**Tuning the mean nearest-neighbour distance of PdPt (R-3m) by biaxial strain in the (0001) plane**

Target: a mean nearest-neighbour distance of 2.683 Å for PdPt (R-3m), within 0.006 Å. Parameter: biaxial strain in the (0001) plane. Method: PBEsol in GPAW 26.7.0. Only the settings -3, -2, -1 and 0 % can be run.

A first calculation at -3 % yields 2.666 Å.

Given that the present value is too low and that stretching a crystal usually moves its atoms apart, the appropriate next setting is -1 %. It gives 2.721 Å.

A straight line through the last two points meets the target at about -2.4 %, so the next run is at -2 %, the nearest available setting. It gives 2.694 Å.

Settings -3 % and -2 % are adjacent among those available, and the target of 2.683 Å lies between their results. Neither result is within the tolerance. The closest is that of -2 %, at 2.694 Å. Linear interpolation between the two results reaches 2.683 Å at about -2.4 %.

The following table lists all runs in chronological order.

| strain (%) | mean nearest-neighbour distance (Å) |
|---|---|
| -3 | 2.666 |
| -1 | 2.721 |
| -2 | 2.694 |